Which of the crystals that contain nickel has the wanted Debye temperature

Which of 10 crystals that contain nickel has a Debye temperature of 286.07 K, within 5.00 K? The Debye temperature is calculated for one candidate at a time with EAM in LAMMPS 22 Jul 2025.

For all candidates the mean atomic mass is known in advance.

```
candidate,structure,mean atomic mass (u)
Al2Ni2CuAg5,Pm,77.4
Al2NiPt5,I4/mmm,136.0
Fe3Ni4Pd4Pt,Pmm2,85.3
Fe4NiPd2Pt,C2/m,86.2
NiCu2Pt,R3m,95.2
Co2NiCu,P4/mmm,60.0
Fe3Ni4Pt,Pmmm,74.7
Co2Ni4Pt3,C2/m,104.2
NiPd2Pt2,Cm,132.3
Fe5Co4Ni,R-3m,57.4
```

Among crystals that contain nickel, those with a higher mean atomic mass mostly have a lower Debye temperature. Earlier results show this. The search uses it.

First comes Co2NiCu, with a Debye temperature of 414.51 K. Since this exceeds the target, the search moves to a higher mean atomic mass. NiPd2Pt2 has 132.3 u and gives 286.26 K. This crystal matches the target. The search ends after two runs.